**Matching a required refractive index within crystals that contain scandium**

The task is to find, among 9 crystals that contain scandium, one whose refractive index equals 2.585 within 0.040. Each candidate is calculated in turn with VASP at the PBEsol level. The table below lists the candidates together with their band gap, as obtained in earlier calculations.

```
candidate	structure	band gap (eV)
YScAlInN4	P2/m	1.4
LuSc3N4	P-43m	2.2
ScInN2	Pmmn	1.7
La2ScAlO6	Cm	3.1
YScP2O8	I-4m2	4.3
MgScGaO4	Imma	3.3
Sc2AsPO8	I-4m2	4.1
LaScO3	R-3c	4.0
Sc5AlN6	R32	0.6
```

In earlier results for crystals that contain scandium, the band gap and the refractive index mostly change in opposite directions: a larger band gap is accompanied by a lower refractive index. The choice of candidates follows this trend.

Starting with YScAlInN4, the result is 2.921.

The value exceeds the target. Next, LuSc3N4 is chosen for its larger band gap (2.2 eV), and 2.597 is obtained.

This crystal is accordingly taken as the one that was looked for, and no further crystals are examined.